# Selecting from crystals that contain titanium by mean nearest-neighbour distance

The task is to find, among 8 crystals that contain titanium, a crystal whose mean nearest-neighbour distance is 2.722 Å to within 0.030 Å. Candidates are computed one by one with PBEsol in VASP.

The candidates and their known mean atomic masses are as follows.

| candidate | structure | mean atomic mass (u) |
|---|---|---|
| TiW6 | C2/m | 164 |
| TiAl2Co2Ni | P-4m2 | 46 |
| Ti3TaZn2Si2 | Fmm2 | 64 |
| SrZrTiSnO6 | F-43m | 44 |
| TiAlCoRh | P4mm | 59 |
| NaTi2BiO6 | P4/mmm | 42 |
| Sc3TiO6 | P-62m | 28 |
| HfTiV2Si4 | R3m | 55 |

The choice is guided by what earlier results show for crystals that contain titanium, namely that a higher mean atomic mass mostly comes with a larger mean nearest-neighbour distance.

The first candidate is TiAl2Co2Ni, with a mean nearest-neighbour distance of 2.332 Å.

Too low. The next candidate, Ti3TaZn2Si2, has a higher mean atomic mass (64 u) and gives 2.712 Å.

Since the result lies within the tolerance, this is the crystal sought and no further candidates need checking.